Matching the lattice parameter a of CoSbS3 (P4mm) to a goal through the pressure

We want to find the pressure at which CoSbS3 (P4mm) has a lattice parameter a of 4.1398 Å, give or take 0.0030 Å. To find it, we run PBEsol calculations in SIESTA. The available settings are limited to 0, 2.5, 5 and 7.5 GPa.

We start at 0 GPa and get 4.1924 Å. Our current value is too high, and pressure usually shortens the lattice parameters. The search therefore moves to 5 GPa, which gives 4.1410 Å. This lies within the tolerance around the target of 4.1398 Å, and the search stops after two runs.